Selecting from films that contain magnesium by surface energy

Sought is the one among 12 films that contain magnesium whose surface energy equals 0.62 J/m² within 0.05 J/m². Each candidate is calculated in turn with SevenNet-l3i5 using SevenNet 0.13.0. Earlier calculations give the following values of mean nearest-neighbour distance for the candidates.

\begin{tabular}{lrrr}
\hline
candidate & crystal structure & film & mean nearest-neighbour distance (Å) \\
\hline
MgBe3O4(010) & Cm & 5.7 Å & 1.616 \\
MgZnF4(100) & P-42\_1m & 7.1 Å & 1.981 \\
Mg2Si(111) & antifluorite & 7.3 Å & 2.708 \\
MgTi2O5(001) & Cmcm & 15.2 Å & 1.871 \\
MgB2(10-11) & P6/mmm & 6.3 Å & 1.912 \\
MgRuN2(11-20) & R3m & 4.9 Å & 1.878 \\
MgZn2O3(010) & Cmc2\_1 & 17.0 Å & 1.963 \\
MgMnMo2N4(11-20) & P-3m1 & 4.3 Å & 1.980 \\
Mg2PCl(11-20) & P3m1 & 5.9 Å & 2.454 \\
Mg5Ge(10-10) & R32 & 7.8 Å & 2.838 \\
Mg2Sn2As3(11-20) & R3m & 10.1 Å & 2.657 \\
MgTe(10-10) & NiAs type & 18.1 Å & 2.956 \\
\hline
\end{tabular}

For films that contain magnesium, earlier results point to a trend: a larger mean nearest-neighbour distance mostly comes with a lower surface energy. The choice of candidates follows it.

A first calculation, for Mg5Ge(10-10), yields a surface energy of 0.44 J/m². This is too low, so a crystal with a smaller mean nearest-neighbour distance comes next: Mg2Sn2As3(11-20), whose mean nearest-neighbour distance is 2.657 Å. It gives 0.30 J/m². With Mg2Sn2As3(11-20), the result moved away from the target, so factors other than the mean nearest-neighbour distance play a part. The search goes on. The next candidate, Mg2PCl(11-20), has a smaller mean nearest-neighbour distance (2.454 Å), as the last result was too low. It gives 0.59 J/m². Since the result falls within the tolerance of the target, this crystal is the answer and the search ends.